At which pressure does the lattice parameter b of SiGe (Pmma) reach 3.845 Å, within 0.004 Å? This is answered with Tersoff calculations in LAMMPS 22 Jul 2025. The accessible settings are limited to 0, 1.5, 3 and 6 GPa, and no intermediate values can be run.

The first run, at 0 GPa, gives 3.922 Å. At this stage the value is too high. Given that pressure usually shortens the lattice parameters, 1.5 GPa is the setting to try next, and it gives 3.900 Å.

Next, a linear estimate through the last two runs gives about 5.2 GPa, so the run is made at 6 GPa, the nearest available. It gives 3.843 Å. That result lies within the tolerance, so the search stops here after three runs.